## Which of the crystals that contain zirconium has the wanted bulk modulus

Which of 10 crystals that contain zirconium has a bulk modulus of 265 GPa, within 5 GPa? The bulk modulus is calculated for one candidate at a time, with PET-OMAD-S in UPET.

The mean nearest-neighbour distance of every candidate is known from earlier calculations. We list them below.

```
candidate              mean nearest-neighbour distance (Å)
Zr3HfNi4Sn4 (P-43m)                                 2.6221
ScZr3N4 (Pm-3m)                                     2.2635
ZrHfTi2N4 (Cmmm)                                    2.1812
ZrHf3N4 (P4/mmm)                                    2.2336
Zr8Te3SeN8 (Imm2)                                   2.3181
Zr2TiN3 (P2/m)                                      2.1921
Zr3VC2N2 (R3m)                                      2.2131
ZrSiSe (P4/nmm)                                     2.6710
ZrPtSi (half-Heusler)                               2.6303
ZrTiTa2W2 (Pmma)                                    2.7480
```

Among crystals that contain zirconium, a larger mean nearest-neighbour distance mostly goes with a lower bulk modulus. This follows from earlier results and guides the search. For Zr3HfNi4Sn4, the first candidate, the calculated bulk modulus is 126 GPa. Too low. A crystal with a smaller mean nearest-neighbour distance is next. ZrHfTi2N4 has 2.1812 Å and gives 265 GPa. This crystal is the one we looked for. The search ends here.